At which share of Ag replaced by Co does Ag (fcc) have a volume per atom of 14.181 Å³? We accept a deviation of 0.300 Å³. The calculations use EAM in LAMMPS. You can run the calculation at 0, 25, 50, 75 and 100 %, but at no other setting.

At 25 %, the first run gives 15.629 Å³. The result is above the target. To find the direction, we run at 50 %. This gives 14.295 Å³. The result is within the tolerance. The search is done.